We search 11 crystals of space group Pm for one with a mean nearest-neighbour distance of 2.260 Å (to within 0.030 Å), calculating candidates one by one with LDA in VASP.

The mean atomic mass is already known for each candidate and is listed below.

| candidate | mean atomic mass (u) |
|---|---|
| ZrHfTi2O8 | 41.12 |
| Mg3Cd5S8 | 55.72 |
| SiGeSn2 | 84.53 |
| ZnSnN2 | 53.03 |
| Al7GaAs8 | 53.62 |
| Pd3PtGe4 | 100.61 |
| Mn3PdIrMo3 | 93.91 |
| HfMoO5 | 50.63 |
| Ta3VS10 | 65.31 |
| HfSnTe2S2 | 102.75 |
| Zr2Ni2SiGe3 | 68.23 |

Earlier results for crystals of space group Pm show that those with a higher mean atomic mass mostly have a larger mean nearest-neighbour distance, which guides our choice among them.

We start with Zr2Ni2SiGe3, which gives 2.448 Å. The result is above the target. Next is ZnSnN2, with a lower mean atomic mass of 53.03 u, giving 2.015 Å. A straight line through the last two results puts the target at a mean atomic mass of about 61.63 u. The closest remaining candidate is Ta3VS10 (65.31 u), which gives 2.266 Å. This is the crystal we were after, which completes the search.